**Biaxial strain in the (0001) plane as a control parameter for the mean nearest-neighbour distance of SiGe3 (P3m1)**

This section describes a search for the biaxial strain in the (0001) plane that brings the mean nearest-neighbour distance of SiGe3 (P3m1) to 2.429 Å, with a tolerance of 0.001 Å. All runs use PBEsol in GPAW 26.7.0. The available settings are limited to -1.5, -0.75, 0, +0.75 and +1.5 %, and no runs are possible at other values.

The search is started at 0 %, where 2.419 Å is found. The value obtained so far is too low. Since stretching a crystal usually moves its atoms apart, the next run is made with +1.5 %, which gives 2.434 Å.

The last two runs are joined by a straight line, which meets the target at roughly +1.00 %. A run at +0.75 %, the nearest available setting, yields 2.427 Å. The search ends without a match. Between +0.75 % and +1.5 %, which are neighbours among the available settings, the target of 2.429 Å is crossed, yet both results fall outside the tolerance. +0.75 % comes closest, giving 2.427 Å. Linear interpolation places the target at about +0.96 %.